## A search among films that contain oxygen for a specified ionisation energy

Which of 12 films that contain oxygen has an ionisation energy of 7.461 eV, within 0.100 eV? The ionisation energy is calculated for one candidate at a time with SCAN in VASP 6.6.1. All calculations start from geometries previously relaxed with PBEsol. For each candidate, the band gap has already been calculated. These values are as follows.

| candidate | crystal structure | film | band gap (eV) |
|---|---|---|---|
| Zr3Se2O4(100) | – | 8 Å, Se at the surface | 2.20 |
| TaAlTeO3(001) | – | 10 Å, Te at the surface | 0.23 |
| AlIn2Cu3O6(100) | C2/m | 14.1 Å | 0.41 |
| ZnBeO2(110) | I-42d | 9.0 Å | 3.24 |
| GaPO4(100) | I-4 | 7.4 Å | 3.67 |
| Al3InO6(0001) | – | 9 Å, In at the surface | 2.39 |
| ZrHfO4(010) | Pc | 10.1 Å | 3.86 |
| AlCoO3(10-11) | R-3 | 7.9 Å | 0.94 |
| MgPbO3(11-20) | R3c | 10.8 Å | 1.10 |
| HfO2(100) | Pca2_1 | 10.4 Å | 4.57 |
| Na2ZnGeO4(110) | C222_1 | 10.9 Å | 3.18 |
| NbNO(100) | I4_1md | 5.9 Å | 1.58 |

Among films that contain oxygen, a larger band gap has in earlier results mostly gone together with a higher ionisation energy. The search makes use of this tendency.

The first candidate is Al3InO6(0001), with an ionisation energy of 4.667 eV. The value lies below the target. Moving to a larger band gap, the next choice is HfO2(100) (band gap: 4.57 eV), with the result 7.523 eV. With this result inside the tolerance, the crystal is identified and the search stops.